**Finding the biaxial strain in the (0001) plane at which CaMg2Sb2 (P-3m1) reaches a target volume per atom**

The task is to find the biaxial strain in the (0001) plane at which CaMg2Sb2 (P-3m1) has a volume per atom of 27.50 Å³, to within 0.03 Å³. Each run uses PBEsol in GPAW. Runs can only be done at -1.5, -1, -0.5 and 0 %. Nothing in between is available.

At 0 %, the first calculation yields 27.70 Å³. We know that stretching a crystal usually gives it more volume. With the value so far too high, the next setting to try is −1 %. It gives 27.33 Å³. A straight line through the two latest runs crosses the target at about −0.54 %. The run at −0.5 %, nearest to this, gives 27.52 Å³. That is close enough to the target of 27.50 Å³, so the search stops here after three runs.